## How to pick, from crystals of space group Pm, a crystal with a given shear modulus

Here we search among 11 crystals of space group Pm for a crystal with a shear modulus of 74.2 GPa, give or take 3.0 GPa. Each candidate is calculated separately with PET-OMat-S in UPET.

We can draw on earlier calculations here, since they give the volume per atom of every candidate. The table that follows summarizes them.

```
candidate     volume per atom (Å³)
Ta5Nb2WC6                   12.360
Al4GaInB2P8                 18.866
ZrHfCN                      12.364
V3Bi3N8                     16.344
Hf2VNiSi4                   15.659
Co2Ag3PdSn2                 16.790
Si5Ge6Sn                    23.107
CoPd3Si2Ge2                 14.984
AgAuPdSn                    18.380
NiPd2PtSiGe3                15.629
Ga8As3P5                    21.929
```

Earlier results for crystals of space group Pm show that those with a larger volume per atom mostly have a lower shear modulus, and we can use this to guide our choice.

For NiPd2PtSiGe3, the first candidate, the result is 47.1 GPa.

To bring the value up toward the target, we pick a crystal with a smaller volume per atom, namely ZrHfCN with 12.364 Å³. It yields 160.7 GPa.

Estimate by straight line: volume per atom ≈ 14.850 Å³. Next CoPd3Si2Ge2 (14.984 Å³): 53.4 GPa.

This is where the search finishes, and it finishes without finding the crystal we wanted. From what we have learned so far, and following the rule behind the search, its volume per atom ought to fall between 12.364 Å³ and 14.984 Å³. None of the remaining candidates has a volume per atom in that interval, so no further runs are needed. For reference, the best result came from CoPd3Si2Ge2, at 53.4 GPa.